Among 10 crystals of space group Cm, which one comes to a longitudinal speed of sound of 5.2 km/s, within 0.1 km/s? To find out, Stillinger-Weber calculations are run in LAMMPS, one crystal at a time. The mean atomic mass of each candidate is already known and is listed below.

```
candidate      mean atomic mass (u)
Hg2SeS                       128.05
CdHg4Te4S                    145.72
ZnHg3Se4                     122.88
Cd4TeSeS2                     90.04
Zn4TeSeS2                     66.53
Zn4CdSeS4                     58.11
ZnCdHg3Te4Se                 136.89
ZnCd4HgTe3Se3                111.28
Hg4TeSeS2                    134.13
Zn4Cd2Te3S3                   80.44
```

In previous results for crystals of space group Cm, the longitudinal speed of sound is mostly lower when the mean atomic mass is higher. That trend guides which candidate to try. For ZnHg3Se4, the first candidate, the result is 3.3 km/s. The value falls short, so the next choice is Zn4TeSeS2, with a lower mean atomic mass of 66.53 u. It comes out at 5.2 km/s. So this crystal meets the target 5.2 km/s, and no further candidates need to be checked.